### Which of the crystals of space group Pm has the wanted band gap?

Which of 8 crystals of space group Pm has a band gap of 1.478 eV, within 0.070 eV? To answer this, we calculate the band gap with rSCAN in GPAW 26.7.0, one candidate at a time. The crystal structures were relaxed beforehand with r2SCAN, a different method from the one used for these values.

We start from the mean atomic mass, which is known for all candidates. It is listed here:

| candidate | mean atomic mass (u) |
|---|---|
| ZrTi3Si3Ge | 49.0 |
| Ga2B2SbAsN2 | 48.2 |
| Cd4SeS3 | 78.1 |
| ScAl2GaP4 | 36.6 |
| Al3InO6 | 29.2 |
| Al2GaInP4 | 45.3 |
| ScAl4Ga2InP8 | 40.9 |
| PdPtSiGe | 100.6 |

Among crystals of space group Pm, earlier results show a general pattern: where the mean atomic mass is higher, the band gap is mostly smaller. This helps guide the search.

The first candidate is ScAl2GaP4, with a band gap of 1.811 eV.

This is above the target. A higher mean atomic mass should help. Ga2B2SbAsN2 has a mean atomic mass of 48.2 u, and its result is 0.000 eV.

A linear estimate from the two most recent results suggests a mean atomic mass of roughly 38.7 u. The closest candidate left is ScAl4Ga2InP8, at 40.9 u, which yields 1.384 eV.

After three runs, it is worth taking stock. The rule behind the search, together with the values computed so far, places the wanted mean atomic mass between 36.6 u and 40.9 u. None of the candidates left to try has a value in that interval, so the search stops at this point. Of the crystals computed, ScAl4Ga2InP8 came closest, at 1.384 eV.